Using EAM in LAMMPS, I search for the shear strain between [1-100] and [0001] at which the mean nearest-neighbour distance of Cu3Ag2 (R-3m) equals 2.6061 Å, within 0.0010 Å. The settings at which I am able to carry out runs are 0, +1.12, +2.25 and +3.38 %.

At +1.12 % the calculation gives 2.6125 Å.

That is too high, and a single run does not tell me which way to go, so I make a second run at +2.25 %. It gives 2.6057 Å. This result lies within the tolerance of the target value, so no further run is needed.